For WSeS (P-6m2), the density is to be brought to 8.46 g/cm³, within 0.01 g/cm³, by varying the biaxial strain in the (0001) plane. Calculations with r2SCAN+D3(BJ) in GPAW 26.7.0 supply the values. Results can be obtained at -1, -0.5, 0, +0.5 and +1 %, but not at intermediate settings.

A first calculation at −0.5 % yields 8.60 g/cm³. The value so far is too high. Since stretching a crystal usually lowers its density, the next setting is 0 %. It gives 8.52 g/cm³. A straight line through the last two runs reaches the target at about +0.37 %. The nearest available setting is +0.5 %, which gives 8.46 g/cm³. The search ends here, after three runs. The result is within the tolerance.